**Matching a wanted maximum zone-centre phonon frequency without LO shift within crystals of space group Imm2**

The aim here is to find, among 13 crystals of space group Imm2, one with a maximum zone-centre phonon frequency without LO shift of 606.76 cm⁻¹ to within 20.00 cm⁻¹. Each candidate gets its own MACE-MPA-0 calculation in MACE, one after the other.

The table gives the known mean atomic mass of each candidate.

\begin{tabular}{lr}
\hline
candidate & mean atomic mass (u) \\
\hline
Ga2BAs3 & 63 \\
Hf2AlC & 99 \\
Zn2HgSe2S & 87 \\
Mn2PbTe2Se & 109 \\
TiSnAs2Se2 & 79 \\
Hf2Ti3C2N3 & 57 \\
Mg2CdSe2S & 59 \\
YAl3InN5 & 35 \\
In2WB2 & 87 \\
Hf2Ti2NbC5 & 61 \\
Sr6GeSnO2 & 75 \\
Mg2HgSe2S & 73 \\
Mg2BeO3 & 18 \\
\hline
\end{tabular}

For crystals of space group Imm2, past results suggest that a lower maximum zone-centre phonon frequency without LO shift usually comes with a higher mean atomic mass. We pick candidates with that in mind.

1. The search opens with Mn2PbTe2Se. Its maximum zone-centre phonon frequency without LO shift is 186.85 cm⁻¹.
2. Too low. Going to a lower mean atomic mass, we tried Mg2CdSe2S (59 u) and got 314.36 cm⁻¹.
3. Since we fell short, the next candidate is Mg2BeO3, whose mean atomic mass is lower at 18 u. It comes out at 702.44 cm⁻¹.
4. Going by a linear estimate from the last two results, the target lies at a mean atomic mass of about 28 u. The best match left is YAl3InN5 at 35 u, giving 670.40 cm⁻¹.
5. Too high. Going to a higher mean atomic mass, we tried Hf2Ti3C2N3 (57 u) and got 614.54 cm⁻¹.

That matches the target of 606.76 cm⁻¹, so this crystal is our answer and the search is done.